# Matching a set Debye temperature within crystals that contain silicon

Among 9 crystals that contain silicon, a Debye temperature of 436.04 K (tolerance 10.00 K) is sought. Each candidate is calculated in turn with MACE-MPA-0 using MACE. Known values of mean atomic mass for the candidates:

| candidate | structure | mean atomic mass (u) |
|---|---|---|
| Nb2PtSi2 | Immm | 87 |
| PtIr7SiGe7 | Cm | 130 |
| RuMoSiC | P3m1 | 59 |
| Nb4VSi | P4/mcc | 75 |
| Y2Si2O7 | P2_1/c | 31 |
| Si7Ge8Sn | Cm | 56 |
| Zn3CdSi2Ge2O12 | P1 | 35 |
| Si5GeSnC3 | Cm | 37 |
| VSiC2 | P3m1 | 26 |

Earlier results for crystals that contain silicon show that those with a higher mean atomic mass mostly have a lower Debye temperature. This guides the choice.

1. The first candidate is Nb4VSi, with a calculated Debye temperature of 324.88 K.
2. To bring the value up, Si7Ge8Sn is taken next, with a lower mean atomic mass of 56 u. It gives 352.94 K.
3. The result falls short of the target. Next is a crystal with a lower mean atomic mass, Zn3CdSi2Ge2O12 (35 u), which gives 659.40 K.
4. Since the value is above the target, a candidate with a higher mean atomic mass follows: Si5GeSnC3, at 37 u. Result: 444.17 K.

This is the crystal sought, and the search ends.